To find the pressure that brings the Fermi velocity of TiWN2 (R-3m) to 6.331 ×10⁵ m/s (within 0.006 ×10⁵ m/s), I ran a series of PBEsol calculations with SIESTA. For this one, runs can be done at 0, 1.5, 3 and 6 GPa and nowhere in between.

I started at 3 GPa, which gives 6.344 ×10⁵ m/s. Too high, but a single run doesn't show the trend. A second run at 0 GPa gives 6.280 ×10⁵ m/s.

Between 0 GPa and 3 GPa the value crosses the target, so 1.5 GPa is next. It comes out at 6.314 ×10⁵ m/s. No setting hits the target. The neighbouring settings 1.5 GPa and 3 GPa give results on either side of 6.331 ×10⁵ m/s, but neither is within the tolerance. The closer one is 3 GPa, with 6.344 ×10⁵ m/s. A straight line between the two results reaches 6.331 ×10⁵ m/s at about 2.4 GPa.